Search over 12 crystals of space group Pc that contain nitrogen for a mean nearest-neighbour distance of 2.0420 Å, within 0.0200 Å. Method: PET-OMat-S. Program: UPET. One candidate per run.

Candidates and their known mean atomic mass:

```json
[
  {"candidate": "Zn2GeSnN4", "mean atomic mass (u)": 47.27},
  {"candidate": "Ga3AlN4", "mean atomic mass (u)": 36.52},
  {"candidate": "AlIn3N4", "mean atomic mass (u)": 53.43},
  {"candidate": "Mg2SiGeN4", "mean atomic mass (u)": 25.67},
  {"candidate": "Ti3MoN2", "mean atomic mass (u)": 44.59},
  {"candidate": "TaNbAsN", "mean atomic mass (u)": 90.70},
  {"candidate": "ZnCd2WN4", "mean atomic mass (u)": 66.26},
  {"candidate": "MgZnSi2N4", "mean atomic mass (u)": 25.24},
  {"candidate": "Zn2SiGeN4", "mean atomic mass (u)": 35.94},
  {"candidate": "Nb4SbAsN2", "mean atomic mass (u)": 74.54},
  {"candidate": "Zr2TaNbC2N2", "mean atomic mass (u)": 63.54},
  {"candidate": "Ga3InN4", "mean atomic mass (u)": 47.50}
]
```

The choice follows a trend seen in earlier results for crystals of space group Pc that contain nitrogen. There, a higher mean atomic mass mostly means a larger mean nearest-neighbour distance.

Run 1 is Ga3InN4. Its mean nearest-neighbour distance comes out as 1.9867 Å. Below the target. A higher mean atomic mass is needed, so Zr2TaNbC2N2 comes next, with 63.54 u. Its result is 2.2318 Å. A straight line through the last two results puts the target at a mean atomic mass of about 51.12 u. Of the candidates left, AlIn3N4 comes nearest, with 53.43 u. It gives 2.0367 Å. This crystal meets the target. Done.